At what pressure does the basal-plane Drude plasma energy of PtTe2 (CdI2 type) reach 5.55 eV, within 0.03 eV? We answer this with PBE+D3(BJ) calculations in VASP. The settings open to us are limited to 0, 1.5, 3 and 4.5 GPa.

The run at 0 GPa comes out at 5.18 eV. Starting from an extreme setting gave a value below the target. That leaves only the settings on one side, and 3 GPa comes next, at 5.56 eV. This is close enough to 5.55 eV, and the search ends after two runs. An interpolation puts exactly 5.55 eV at about 2.92 GPa.